The question for TaZn2 (cubic Laves) is at which strain along [111] under uniaxial stress its transverse strain reaches −0.24 %, within 0.03 %. I am answering it with PBEsol calculations in VASP. I can only run calculations at the following settings: -1, -0.5, +0.5 and +1 %.

My first calculation was at +0.5 %. The result is −0.13 %. The value so far was too high. Since a crystal that is stretched in one direction usually shrinks across it, I moved to +1 %, on the side this points to, and obtained −0.25 %. Since this is within the tolerance, no further runs were needed.